**A wanted density and where to find it among crystals that contain sulfur**

Our task is to find, among 11 crystals that contain sulfur, a crystal with a density of 6.880 g/cm³, within 0.200 g/cm³. Each candidate is calculated in turn with r2SCAN, using the unnamed plane-wave code. As a guide, the following table gives the known mean atomic mass of each candidate.

```json
[
  {"candidate": "Sb2S3", "structure": "Pnma", "mean atomic mass (u)": 68},
  {"candidate": "Sr2TeS", "structure": "P4/mmm", "mean atomic mass (u)": 84},
  {"candidate": "ZnS", "structure": "R3m", "mean atomic mass (u)": 49},
  {"candidate": "ZnS", "structure": "P6_3mc", "mean atomic mass (u)": 49},
  {"candidate": "Ag2S", "structure": "antifluorite", "mean atomic mass (u)": 83},
  {"candidate": "MgS", "structure": "NiAs type", "mean atomic mass (u)": 28},
  {"candidate": "MoS2", "structure": "R3m", "mean atomic mass (u)": 53},
  {"candidate": "PtS2", "structure": "fluorite", "mean atomic mass (u)": 86},
  {"candidate": "Cd3HgS4", "structure": "I-42m", "mean atomic mass (u)": 83},
  {"candidate": "Na3SBr", "structure": "Pm-3m", "mean atomic mass (u)": 36},
  {"candidate": "SbS", "structure": "R-3m", "mean atomic mass (u)": 77}
]
```

Among crystals that contain sulfur, a higher mean atomic mass has mostly gone together with a higher density in earlier results. We use this trend to decide which candidate to try next.

The search opens with ZnS (P6_3mc), whose calculated density is 4.134 g/cm³.

As the last result is too low, we pick Ag2S, whose mean atomic mass of 83 u is higher, and find 6.934 g/cm³.

With this result inside the tolerance, we have found the crystal we were looking for.